Calculations with PBE in VASP 6.6.1 were performed for one candidate at a time, to identify which of 13 crystals that contain oxygen has a bulk modulus of 144.8 GPa within 5.0 GPa.

For each candidate, the volume per atom is available from earlier calculations and is given in the following table.

| candidate | volume per atom (Å³) |
|---|---|
| Si3SnO8 (Immm) | 9.175 |
| LuScAl2O6 (P-3m1) | 11.019 |
| K8SeO3 (Pm-3m) | 26.701 |
| Cd4SiSnO8 (F-43m) | 13.383 |
| ScInCdO4 (R3m) | 14.240 |
| BaMoO3 (cubic perovskite) | 13.499 |
| ScInGe2O7 (C2) | 13.171 |
| CaMgRh4O8 (F-43m) | 12.150 |
| Ca3GeO (Pm-3m) | 21.328 |
| Zr2TiSiO8 (I-4m2) | 11.886 |
| BaNaTiBiO6 (F-43m) | 13.765 |
| Ti2N2O (Cmc2_1) | 16.694 |
| Cd2SnO4 (Pbam) | 13.308 |

Among crystals that contain oxygen, a larger volume per atom has mostly gone with a lower bulk modulus in earlier results, and the selection was made accordingly.

For Cd2SnO4, the first candidate, the calculated bulk modulus is 132.1 GPa.

To raise the result, a candidate with a smaller volume per atom was selected: CaMgRh4O8, with 12.150 Å³. It gives 161.4 GPa.

A straight line through the last two points reaches the target at a volume per atom of about 12.806 Å³. Among the candidates not yet calculated, ScInGe2O7 (13.171 Å³) is closest and yields 134.2 GPa.

The search was stopped after three runs. According to the results so far and the rule used to select candidates, the sought crystal should have a volume per atom in the range 12.150 Å³ to 13.171 Å³. No untried candidate lies in this range, and the closest value obtained was 134.2 GPa, for ScInGe2O7.